**Target density for MgZnO2 (R-3m): a search over the biaxial strain in the (0001) plane**

At which biaxial strain in the (0001) plane does the density of MgZnO2 (R-3m) come to 4.938 g/cm³, within 0.010 g/cm³? I answered this with calculations using PET-OMat-S in UPET 0.3.1. Only -2, -1, 0, +1 and +2 % can be used as settings.

Starting at 0 %, I obtain 5.088 g/cm³.

At this point the result was too high. It is known that stretching a crystal usually lowers its density, so the next run used +1 % and gave 5.015 g/cm³.

A linear estimate from the last two points gives about +2.1 %, so I chose the nearest available setting, +2 %. This yields 4.945 g/cm³.

The value is within the tolerance, so the search was complete after three runs.